We look for the biaxial strain in the (001) plane that brings the Drude plasma energy of LuS (rock salt) to 7.517 eV (tolerance 0.010 eV), using PBEsol in the unnamed plane-wave code. Runs are possible only at -0.75, 0, +0.75 and +1.5 %.

At 0 %, the first result is 7.430 eV.

The result falls short of the target. With one run the direction is unknown, so the next run uses +0.75 %, which gives 7.323 eV.

The last two runs, joined by a straight line, point to about −0.61 %. The next run, at −0.75 %, the nearest available setting, gives 7.517 eV.

With this result inside the tolerance, the search ends. It takes three runs in all.